The aim is to find the pressure that brings the bulk modulus of ZrN (rock salt) to 283.0 GPa, within 2.0 GPa. This is done by a sequence of calculations with PET-OMAD-S in UPET 0.3.1. The settings open to calculation are restricted to 0, 2.5, 5 and 10 GPa.

A first calculation is made at 0 GPa, giving 240.0 GPa.

A value that is too low was obtained in the first run, which used the end point of the range of settings. The remaining settings all lie on one side of it, and 5 GPa is taken next. It gives 266.5 GPa.

A straight line drawn through the last two points meets the target at about 8.1 GPa. The next run is carried out at the nearest available setting, 10 GPa, with the result 283.0 GPa.

This is within the tolerance, and the search ends.